### Finding the biaxial strain in the (100) plane that gives Ba2HfTiO6 (P4/mmm) a chosen volume per atom

We want to find the biaxial strain in the (100) plane at which Ba2HfTiO6 (P4/mmm) has a volume per atom of 13.631 Å³, give or take 0.010 Å³. To find it, we run PBEsol calculations in VASP 6.6.1. The available settings are limited to 0, +0.5, +1 and +1.5 %.

Starting at +1.5 %, the result is 13.824 Å³. Our current value is too high, and stretching a crystal usually gives it more volume. The search therefore moves to +0.5 %, which gives 13.627 Å³.

This lies within the tolerance around the target of 13.631 Å³, and the search stops after two runs. By interpolation between the runs, the setting for exactly 13.631 Å³ is close to +0.520 %.